## ScAl3O6 (P-3m1): the pressure at which a target minimum direct gap is reached

This page records a search for the pressure that gives ScAl3O6 (P-3m1) a minimum direct gap of 4.584 eV, within 0.020 eV. All runs were made with PBE in FLEUR. Runs can be performed at the following settings only: 0, 4, 8 and 12 GPa.

A first run at 0 GPa gives 4.133 eV.

Too low a value was returned by the first run, made at an extreme setting. This left settings on a single side, of which 4 GPa was taken next. It gave 4.291 eV.

The last two runs are joined by a straight line, which meets the target at about 11.4 GPa. The nearest setting, 12 GPa, gives 4.578 eV.

Since the tolerance is satisfied, the search stops at this point, after three runs.